The task is to pick out, from 10 crystals of four elements, one that has a Young's modulus of 123.29 GPa within 10.00 GPa. We calculate the Young's modulus for a single candidate at a time with MACE-MPA-0, run in MACE 0.3.16.

For each candidate we also know the volume per atom from previous calculations. These values are collected in the following table.

```
candidate          volume per atom (Å³)
MnCo3Ge3Pb (R3)                   14.48
Ta2Nb2CN3 (C2/m)                  10.91
HfGeSn2O8 (Immm)                  11.93
Hf2VRuO8 (Cmm2)                   11.76
Cr2WMoSi8 (P-1)                   12.89
InCd2AgSe4 (Cm)                   29.77
Mg2Zn3CdO6 (Pm)                   10.58
ScIn2BiO6 (P-3m1)                 14.47
Ga4SiGeSe2 (I-4)                  24.07
HfGeN2O (Cc)                      17.12
```

Earlier work on crystals of four elements shows a trend that helps here, since a larger volume per atom tends to come with a lower Young's modulus. Following this trend, we can pick the next candidate more sensibly.

To get started, we calculate HfGeN2O and obtain 59.11 GPa.

To bring the value up toward the target, we pick a crystal with a smaller volume per atom, namely ScIn2BiO6 with 14.47 Å³. It yields 126.25 GPa.

This crystal therefore meets the target of 123.29 GPa within the tolerance, and the search stops after two runs.